Which of 15 crystals of space group P3m1 that contain nitrogen has a Fermi velocity of 3.61 ×10⁵ m/s, to within 0.09 ×10⁵ m/s? We calculate the Fermi velocity for one candidate at a time, using PBE in CP2K. A separate method, PBEsol, was used to relax the crystal structures before these calculations were run.

The mean atomic mass is already known for all the candidates. It is listed below.

| candidate | mean atomic mass (u) |
|---|---|
| ZnCdNF | 53 |
| NbVCN | 42 |
| MnSnPN | 55 |
| WMoN2 | 77 |
| NiSiN2 | 29 |
| TaAlN2 | 59 |
| ZrMoN2 | 54 |
| TiTaCN | 64 |
| BSbN2 | 40 |
| CrMoN2 | 44 |
| In2AsN | 80 |
| TaNbN2 | 75 |
| TiNbCN | 42 |
| TiVCN | 31 |
| TaNbCN | 75 |

A helpful pattern from earlier results on crystals of space group P3m1 that contain nitrogen is that a higher mean atomic mass usually comes with a higher Fermi velocity. We follow it when choosing.

First, NiSiN2: the calculation gives 2.54 ×10⁵ m/s.

Since the value is too low, we look for a higher mean atomic mass. ZnCdNF has 53 u, and its result is 2.86 ×10⁵ m/s.

That is too low, so we pick a crystal with a higher mean atomic mass: TiTaCN, whose mean atomic mass is 64 u. It gives 2.58 ×10⁵ m/s.

This time the rule of thumb fails: TiTaCN is further from the target than before. So mean atomic mass is not all that counts, and we keep going. Since the value is too low, we look for a higher mean atomic mass. In2AsN has 80 u, and its result is 3.60 ×10⁵ m/s.

This is close enough, so this crystal is our answer after four runs.